Among 13 crystals of three elements, the question is which has an elastic constant C11 of 69.4 GPa, within 4.0 GPa. To answer it, candidates are calculated in turn with r2SCAN+D3(BJ) in GPAW. For each candidate, the mean nearest-neighbour distance is already known from previous calculations:

```
candidate     structure  mean nearest-neighbour distance (Å)
ZnHgSe2          P6_3mc                               2.4914
Li3BrCl2         I4/mmm                               2.5173
SnSeS             P-3m1                               2.6390
LiZnAs     half-Heusler                               2.5380
In2TeSe            P3m1                               2.7352
GaIn3Se4           P3m1                               2.5975
Zn2SeS            P-4m2                               2.3561
HfPtS4             P3m1                               2.4625
GaIn3Te4           P3m1                               2.7427
LiMg2Hg         Heusler                               2.8941
LaAlTe3            P3m1                               2.8100
TaPtSe4           P-3m1                               2.5502
AlGa2As3          I-4m2                               2.4469
```

For crystals of three elements, previous results suggest a simple guide: where the mean nearest-neighbour distance is larger, the elastic constant C11 is mostly lower. The candidates are picked with this in mind.

For Zn2SeS, the first candidate, the calculated elastic constant C11 is 129.9 GPa.

Since the result lies above the target, we turn to a crystal with a larger mean nearest-neighbour distance. This is GaIn3Se4, at 2.5975 Å, and it gives 76.3 GPa.

A linear estimate through the last two results gives a mean nearest-neighbour distance of about 2.6286 Å. Next is SnSeS, with 2.6390 Å, the closest among the remaining candidates. The result is 123.3 GPa.

This is a step in the wrong direction. For SnSeS the mean nearest-neighbour distance did not predict the result well, which shows that other factors matter too. The search goes on. Since the result lies above the target, we turn to a crystal with a larger mean nearest-neighbour distance. This is LiMg2Hg, at 2.8941 Å, and it gives 73.0 GPa.

That is within the tolerance of the target, and this crystal is the one we wanted.